Finding the biaxial strain in the (001) plane that gives TiWO5 (Pmn2_1) a chosen in-plane stress

The goal is the biaxial strain in the (001) plane at which TiWO5 (Pmn2_1) has an in-plane stress of 3.0 GPa, to within 0.3 GPa. Each run uses PBE in the unnamed code. Only -1.6, -0.8, +0.8 and +1.6 % are open to calculation.

The first setting tried is -1.6 %. It yields -3.8 GPa. The result is too low, and more stretching needs more tensile stress. So +0.8 % is the next setting. It yields 1.6 GPa. By a linear estimate, the target lies at about +1.42 %. The closest available setting is +1.6 %, and it gives 3.1 GPa. The target is 3.0 GPa, and this result lies within the tolerance. We stop here.

The following table gathers the runs above in the order made.

```
strain (%)  in-plane stress (GPa)
-1.6                         -3.8
0.8                           1.6
1.6                           3.1
```